## The thickness of a film with (001) faces required for a chosen minimum direct gap in ZrO2 (I4_1/amd)

We wish to determine the thickness of a film with (001) faces for which ZrO2 (I4_1/amd) has a minimum direct gap of 3.359 eV, allowing a tolerance of 0.007 eV. Each trial is a calculation with PBE, carried out in Quantum ESPRESSO. Runs may be carried out at 8.1, 10.8, 13.5 and 16.2 Å, and at no other settings.

We begin at 16.2 Å, which yields 3.211 eV. The first run was placed at one end of the range of settings, and its result came out too low. Only settings on one side are left to try, so the search moves to 10.8 Å, which gives 3.269 eV. Since the last step moved toward the target without reaching it, we continue to 8.1 Å, where the result is 3.358 eV. The result is within the tolerance, so the target of 3.359 eV is met and no further runs are needed.